# Searching crystals of space group P-3m1 for a given band gap

Here is the search for a band gap of 1.056 eV, within 0.030 eV, among 10 crystals of space group P-3m1. Each candidate was calculated in turn with HSE06 in VASP. These calculations start from structures that had already been relaxed with rev-vdW-DF2. Each candidate's mean atomic mass was known in advance:

```
candidate    mean atomic mass (u)
Sc2Ge2S5                    43.94
Ca2Bi2Se5                   99.22
Sc2Ge2O5                    35.02
Ba2Bi2Se5                  120.83
Au2Ge2Te5                  130.80
Sr2Bi2Se5                  109.78
Cd2Bi2Se5                  115.29
HfSn2Se6                    98.86
Sc2Ge2Se5                   70.00
Sc2GeSb2Se7                 79.90
```

The guide here was a trend from earlier results for crystals of space group P-3m1, in which a higher mean atomic mass mostly comes with a smaller band gap.

I started with Sc2Ge2S5, which gave 1.376 eV. Too high, so I picked Sc2Ge2Se5, whose mean atomic mass of 70.00 u is higher. Its result was 1.197 eV. Drawing a straight line through the last two points suggests a mean atomic mass of roughly 90.53 u. The closest remaining candidate is HfSn2Se6, at 98.86 u, which gave 1.056 eV. That puts it within the tolerance, so I stopped the search with this crystal.